## Which of the crystals that contain zinc has the band gap we are after

The question was which of 12 crystals that contain zinc has a band gap of 1.04 eV, within 0.09 eV. I calculated the band gap one candidate at a time with PBEsol in Quantum ESPRESSO.

The table gives the mean atomic mass, known beforehand, for each candidate.

```
candidate   structure  mean atomic mass (u)
Zn2CdHgTe4        R3m                 119.3
MgZnTe2         P-4m2                  86.2
ZnCd2Te2Se      I-4m2                 104.1
LaZnNi4         P-6m2                  73.2
ZnAlGaO4         Imma                  32.3
Zn4CdS5         I-4m2                  53.4
MgZn5O6          C222                  37.3
Zn3Pb5O8         Imm2                  85.0
BaSrZnAs2        P3m1                  88.0
TaZn2N3          C2/m                  59.0
ZnCd2S3          Imm2                  64.4
TiZnCdSnO6         R3                  44.0
```

For crystals that contain zinc, previous results suggest that the mean atomic mass and the band gap mostly move in opposite directions. Candidates with a higher mean atomic mass should therefore have a smaller band gap, and I chose on that basis.

Starting with ZnCd2Te2Se, I got a band gap of 0.55 eV. The value was below the target. Going to a lower mean atomic mass meant BaSrZnAs2, at 88.0 u, which gave 0.00 eV. With BaSrZnAs2, the value went the wrong way despite the rule of thumb. The mean atomic mass evidently isn't the whole story. With the result too low, TaZn2N3 came next because of its lower mean atomic mass (59.0 u). It gave 1.00 eV. This one fits, and the search ended after three runs.